Let's find which of 12 crystals of three elements reaches a Fermi velocity of 10.64 ×10⁵ m/s, within 0.30 ×10⁵ m/s. The Fermi velocity of each candidate comes from PBEsol in GPAW, one at a time.

We can start from what earlier calculations tell us, namely the mean nearest-neighbour distance of each candidate:

| candidate | structure | mean nearest-neighbour distance (Å) |
|---|---|---|
| InCuSn | I4mm | 2.82 |
| Mn2NiPt | Pmmm | 2.57 |
| AlInP2 | P-6m2 | 2.46 |
| MgMn2Co | F-43m | 2.57 |
| MnFe2Pt | I4/mmm | 2.54 |
| CuPtIr | P3m1 | 2.62 |
| HgRuAs2 | R3m | 2.39 |
| AlCu2Ag | F-43m | 2.60 |
| HfWN2 | P3m1 | 1.99 |
| CdCuS2 | P3m1 | 2.32 |
| LiAuSn2 | P-3m1 | 2.73 |
| Ag2AuSn | Heusler | 2.88 |

Earlier results for crystals of three elements show that those with a larger mean nearest-neighbour distance mostly have a higher Fermi velocity. That gives us a way to choose the next candidate.

We start with LiAuSn2, and its Fermi velocity comes out at 9.83 ×10⁵ m/s. We're under the target, so the next candidate should have a larger mean nearest-neighbour distance. InCuSn has 2.82 Å, and it comes out at 10.81 ×10⁵ m/s. That meets the target of 10.64 ×10⁵ m/s within the tolerance, so this crystal is the answer. The search took two runs.